At which biaxial strain in the (100) plane does the strain normal to the plane of TiSi2O6 (C222) reach 1.2 %, to within 0.2 %? Calculations with PET-MAD-S 1.6+D3(BJ) in UPET 0.3.1 can answer that. Here the choice is restricted: a run can be set up at -2.4, -1.2, +1.2 and +2.4 %, but nowhere else.

The first run, at +2.4 %, gives -2.4 %.

It is well established that a crystal that is stretched in a plane usually gets thinner across it. Given that the current value is too low, -1.2 % is the natural next choice, and it yields 1.2 %.

With that, the target of 1.2 % is met within the tolerance after two runs.